Which of 11 crystals that contain nitrogen has a formation energy of -1.42 eV/atom, within 0.07 eV/atom? To find out, the formation energy is calculated with PBEsol in VASP 6.6.1, one candidate at a time.

Each candidate's volume per atom has been calculated before. The values are as follows.

```
candidate,volume per atom (Å³)
Ti4VC2N3 (R3m),9.3
Ga3InAs2N2 (Fmm2),17.5
AlGaAsN (Pmc2_1),16.0
Ga4AsPN2 (Pm),15.8
ZnSnN2 (P3m1),13.5
AlGa3P3N (Pmm2),17.4
Sc5AlN6 (P31m),12.7
Y2ScN3 (Immm),13.3
Ga3InAsN3 (P3m1),14.9
AlMo4SiN2 (P-6m2),12.4
KAu3IN (P3m1),26.8
```

Earlier results for crystals that contain nitrogen show that those with a larger volume per atom mostly have a higher formation energy. This guides the choice of the next candidate.

The search starts with Ga3InAs2N2, whose formation energy turns out to be -0.09 eV/atom.

Since the result is too high, the search turns to Ti4VC2N3, whose volume per atom is smaller at 9.3 Å³. Its result is -1.43 eV/atom.

That matches the target of -1.42 eV/atom within the tolerance, so the search ends with this crystal.